For CdTe (wurtzite), the goal is a band gap of 0.62 eV within 0.01 eV, and PBEsol calculations in GPAW are used to find the biaxial strain in the (11-20) plane that achieves it. Because the runs could be performed only at -2, -1, 0, +1 and +2 %, the search for the wanted value is restricted to these settings.

We begin at 0 %, which yields 0.71 eV.

Since the value is too high and one point gives no direction, we try +2 % next, which yields 0.52 eV.

A linear estimate from the last two runs points to about +0.9 %, so we run at +1 %, the closest available setting, and obtain 0.62 eV.

This meets the target of 0.62 eV within the tolerance, and the search stops.